Which strain along [100] under uniaxial stress gives ScGaN2 (P4/mmm) a volume per atom of 10.17 Å³? We accept results within 0.01 Å³. The calculations use CP2K 2026.2 with LDA. Only a fixed set of settings can be used. These are -2.4, -1.6, -0.8 and 0 %.

At 0 %, the first run gives 10.22 Å³.

The last run gives a value that is too high. The next setting follows from the fact that stretching a crystal usually gives it more volume. It is -0.8 %, and it gives 10.17 Å³. The result lies within the tolerance of the target value. We stop.